The minimum direct gap of crystals that contain aluminium: a screening

Calculations with r2SCAN in GPAW 26.7.0, one candidate at a time, should find which of 16 crystals that contain aluminium has a minimum direct gap of 2.3 eV within 0.1 eV.

We know the mean nearest-neighbour distance of each candidate from earlier calculations, and the table shows these values.

| candidate | structure | mean nearest-neighbour distance (Å) |
|---|---|---|
| Sc2AlInN4 | I-4m2 | 2.1353 |
| NaAlCd2Te4 | I-42m | 2.7270 |
| Al2GaInSb4 | P-4m2 | 2.6890 |
| AlGa3P4 | P-43m | 2.3696 |
| AlGa3In2As6 | P3m1 | 2.4825 |
| TaAlFe2 | Heusler | 2.5481 |
| YAlN2 | P3m1 | 1.9787 |
| AlGa3SbAs3 | Amm2 | 2.4823 |
| AlGaSbP | Pmm2 | 2.4708 |
| SrTiAl2O6 | R32 | 1.9075 |
| AlInO3 | P6_3/mmc | 1.9398 |
| YScAl2N4 | P4mm | 1.9874 |
| Sc2AlInN4 | P4mm | 2.1280 |
| Al3As2P | P3m1 | 2.4150 |
| Al6As5P | P3m1 | 2.4367 |
| SrAl2B2Se7 | R32 | 2.1246 |

Earlier results for crystals that contain aluminium show that those with a larger mean nearest-neighbour distance mostly have a smaller minimum direct gap, and this guides the choice of the next candidate.

1. The first candidate, Sc2AlInN4 (I-4m2), gives 2.0 eV.
2. A smaller mean nearest-neighbour distance should raise the value, so we try YScAl2N4 (1.9874 Å) and find 0.6 eV.
3. The value for YScAl2N4 moves the wrong way. Clearly the mean nearest-neighbour distance is not all that counts. A smaller mean nearest-neighbour distance should raise the value, so we try SrTiAl2O6 (1.9075 Å) and find 2.2 eV.

With this result, the search has found the crystal it needs.